Searching crystals that contain silicon for a chosen bulk modulus

Calculations with SevenNet-0 in SevenNet 0.13.0 search 13 crystals that contain silicon for a bulk modulus of 188.19 GPa, within 4.00 GPa, one candidate at a time.

For each candidate, earlier calculations already provide the volume per atom. The following table summarises these values.

| candidate | structure | volume per atom (Å³) |
|---|---|---|
| Ta2NbSi6 | C222 | 14.72 |
| CoNi7Si4Ge4 | Pm | 12.83 |
| ZrHfCo4Si4 | C2/m | 13.49 |
| YTaSiGeO8 | I-4 | 10.63 |
| NiPdSi2 | P2_1/m | 13.74 |
| TiNbSi3Ge | C2 | 15.01 |
| Hf2VRu3Si3 | Amm2 | 15.08 |
| HfNbSi2O8 | I-4 | 9.85 |
| CoNi2PtSi8 | Cm | 13.90 |
| HfZn2SiO6 | R3 | 10.25 |
| LaNiHgSi | Cmmm | 20.95 |
| Pt2SiGe | P2_1/m | 16.28 |
| Ti2Pd2SiGe | Pmn2_1 | 15.41 |

Among crystals that contain silicon, a larger volume per atom mostly goes with a lower bulk modulus, as earlier results show. The search uses this to pick candidates.

First in line is Hf2VRu3Si3, with a calculated bulk modulus of 198.85 GPa.

That is too high, so the next candidate has a larger volume per atom: Pt2SiGe, at 16.28 Å³. It gives 119.34 GPa.

The last two results, joined by a straight line, reach the target at a volume per atom of about 15.24 Å³. Next comes Ti2Pd2SiGe, the closest left at 15.41 Å³, which gives 148.66 GPa.

No untried candidate has a volume per atom between 15.08 Å³ and 15.41 Å³, the range in which the results so far and the guiding rule place the wanted crystal. The search therefore ends here, after three runs. It comes closest to the target of 188.19 GPa with Hf2VRu3Si3, at 198.85 GPa.